The question addressed here is what pressure gives HfSn3O8 (I-42m) a minimum direct gap of 2.683 eV, within 0.020 eV. It is answered by a sequence of r2SCAN calculations in GPAW 26.7.0. Calculations are available only at the following settings: 0, 2.5, 5, 7.5 and 10 GPa.

At 2.5 GPa, the initial calculation yields 2.797 eV. Being too high, this value calls for a second run, since the direction cannot be inferred from one point. At 5 GPa the result is 2.894 eV. A straight line through the last two runs reaches the target at about -0.4 GPa. The nearest available setting is 0 GPa, which gives 2.696 eV. The deviation from the target is within the tolerance, and the search stops here.

Each of the preceding runs appears below, listed in the order of calculation.

| pressure (GPa) | minimum direct gap (eV) |
|---|---|
| 2.5 | 2.797 |
| 5 | 2.894 |
| 0 | 2.696 |